# Finding the biaxial strain in the (010) plane at which Ti3Al6CuPt2 (Imm2) reaches a target density

Target: a density of 7.147 g/cm³ for Ti3Al6CuPt2 (Imm2), within 0.010 g/cm³. Setting to vary: biaxial strain in the (010) plane. Each value is calculated with LDA in VASP. Only 0, +1, +2 and +3 % can be used as settings.

The search begins at +2 %, where the value is 7.075 g/cm³.
So far the value is too low. Physics helps here: stretching a crystal usually lowers its density. The next run therefore uses +1 % and gives 7.148 g/cm³.
Close enough. The search stops after two runs.